Tuning the strain normal to the plane of Ca2Mg2OF6 (Pmmn) by biaxial strain in the (001) plane

At which biaxial strain in the (001) plane does the strain normal to the plane of Ca2Mg2OF6 (Pmmn) come to 1.14 %, to within 0.10 %? Calculations with MACE-MPA-0 in MACE are used to find out. Runs are limited to -2, -1, +1 and +2 %.

The first run, at +1 %, gives -0.53 %. So far the value is too low. It is known that a crystal that is stretched in a plane usually gets thinner across it. The next setting is therefore -1 %, which gives 0.54 %.

A straight line through the last two runs reaches the target at about -2.1 %. The nearest available setting is -2 %, which gives 1.10 %. The result is within the tolerance, so no further runs are needed. Total: three runs.

The table below gives the complete sequence of runs.

```
strain (%)	normal strain (%)
1	-0.53
-1	0.54
-2	1.10
```